Adjustment of biaxial strain in the (11-20) plane to reach a target volume per atom in CuAuSnBi (P3m1)

The search concerns CuAuSnBi (P3m1) and asks which biaxial strain in the (11-20) plane brings its volume per atom to 23.46 Å³, within 0.03 Å³. The answer is obtained from PBE calculations in CP2K. Calculations are available only at -2, -1, 0, +1 and +2 %.

The first run, at 0 %, gives 23.26 Å³. Stretching a crystal usually gives it more volume, as is known. As the value so far is too low, the search continues with +2 %, which produces 23.61 Å³. On a linear estimate from the last two points, the target would be met at about +1.1 %. A run at +1 %, the nearest setting available, gives 23.44 Å³. The value is thus close enough to the target of 23.46 Å³, and the search concludes.